We search for the pressure that gives La2LuAl3O9 (Cmmm) a lattice parameter c of 3.7524 Å within 0.0020 Å. The lattice parameter c is calculated with PBE in VASP. Only the settings 0, 1.5, 3 and 6 GPa are available for calculation.

The first run, at 0 GPa, gives 3.7718 Å.

The search has so far given a value that is too high. We used the fact that pressure usually shortens the lattice parameters to choose the next setting. That setting is 3 GPa. The result is 3.7530 Å.

The deviation from 3.7524 Å is within the tolerance. In total, the search took two runs.